**Biaxial strain in the (11-20) plane as a handle on the density of Te (P3_121)**

The goal is to find the biaxial strain in the (11-20) plane at which the density for Te (P3_121) comes to 6.52 g/cm³, within 0.01 g/cm³. I ran PBE+D3(BJ) calculations in ABINIT 10.8.3 at several settings. Runs are limited to -1.5, -0.75, 0, +0.75 and +1.5 %, and no other settings are available.

At 0 %, the first calculation comes out at 6.64 g/cm³.

The value so far is too high. Since stretching a crystal usually lowers its density, the next setting to try is +1.5 %, which gave 6.52 g/cm³. That sits within the tolerance of the target, so no further runs are needed. Total: two runs.